# Search among crystals that contain vanadium for a given formation energy

The task is to find, among 8 crystals that contain vanadium, one with a formation energy of −0.43 eV/atom to within 0.08 eV/atom. Candidates are calculated one by one with PBEsol in VASP. The volume per atom of each candidate is known from earlier calculations and is listed below.

| candidate | structure | volume per atom (Å³) |
|---|---|---|
| ZrHfV4 | F-43m | 15.8 |
| NaV2HO6 | R3 | 10.8 |
| V3Sb | Pm-3n | 14.5 |
| V4GeSnC4 | P3m1 | 13.2 |
| VPdPtSi | Pmc2_1 | 14.0 |
| NbV2Si6 | C222 | 13.2 |
| HfTi2VO8 | P2/m | 10.7 |
| Ta3VW2C6 | P-6 | 11.1 |

Among crystals that contain vanadium, a larger volume per atom has mostly gone with a higher formation energy in earlier results, and the choice is guided by this.

The search begins with ZrHfV4, which gives 0.03 eV/atom. The value lies above the target, so V3Sb, whose volume per atom of 14.5 Å³ is smaller, is calculated next, giving −0.26 eV/atom. Drawing a straight line through the two latest results gives a volume per atom of roughly 13.7 Å³. VPdPtSi, with 14.0 Å³, is nearest among those remaining and returns −0.40 eV/atom. With the target of −0.43 eV/atom met within the tolerance, the search ends here, after three runs, with this crystal.